For 11 crystals of space group P6/mmm that contain tellurium, the volume per atom is calculated successively with PBE in VASP until one is found with a value of 28.4 Å³, within 0.7 Å³.

The following table lists the candidates together with their mean atomic mass, which is already known.

| candidate | mean atomic mass (u) |
|---|---|
| Mo2Te | 106.5 |
| Mg5Te | 41.5 |
| Mg5Te2 | 53.8 |
| Sn2TeO2 | 79.4 |
| InSbTe3 | 123.9 |
| HoTeI | 139.8 |
| BeCd4Te | 97.7 |
| SrAl2Te3 | 87.4 |
| Be3Te2O | 49.7 |
| TeS2F2 | 45.9 |
| ZnCd3Te2 | 109.6 |

Prior results for crystals of space group P6/mmm that contain tellurium suggest that the volume per atom is mostly larger where the mean atomic mass is higher, and the search makes use of this relation.

1. The first calculation concerns ZnCd3Te2 and yields a volume per atom of 34.4 Å³.
2. Since the value exceeds the target, the search turns to a crystal with a lower mean atomic mass, namely SrAl2Te3 (87.4 u). The result is 30.9 Å³.
3. Joining the last two results by a straight line indicates a mean atomic mass of roughly 71.5 u for the target. The nearest remaining candidate is Sn2TeO2 (79.4 u), which gives 22.8 Å³.

The search ended without a match. The results obtained and the rule that guided the search indicate that the sought crystal would have a mean atomic mass between 79.4 u and 87.4 u, yet none of the remaining candidates falls within that range. The closest result was that of SrAl2Te3, at 30.9 Å³.